Search over strain along [11-20] under uniaxial stress for a prescribed uniaxial stress of GaInSe2 (P3m1)

The strain along [11-20] under uniaxial stress is varied until the uniaxial stress of GaInSe2 (P3m1) equals 1.8 GPa to within 0.2 GPa. Each run is a calculation with rev-vdW-DF2 in VASP. Runs can be carried out at -3, -1.5, +1.5 and +3 % only.

The first run, at +1.5 %, gives 0.9 GPa.

The present value is too low. As more stretching needs more tensile stress, the appropriate next setting is +3 %. The calculation at this setting gives 1.7 GPa.

This result is within the tolerance, and the search ends after two runs.